The question is: what share of Si replaced by Ge brings the lattice parameter c of Si3N4 (P6_3/m) to 2.93 Å, to within 0.01 Å? The calculations use PBEsol in the unnamed plane-wave code. Only the following settings can be used in a run: 0, 33.3, 50, 83.3 and 100 %.

Run 1 is at 0 % and gives 2.91 Å. The result of the first run, made at the edge of the range of settings, was below the target. This leaves settings on one side only. Of these, 50 % is run next, with the result 2.99 Å. The results at 0 % and 50 % enclose the target. A run at 33.3 %, between them, gives 2.97 Å. Settings 0 % and 33.3 % bracket the target of 2.93 Å, yet both results lie outside the tolerance, and no setting exists between them. The best available result is therefore 2.91 Å, obtained with 0 %. Drawing a straight line between the two results gives about 11 % as the point where the target would be reached.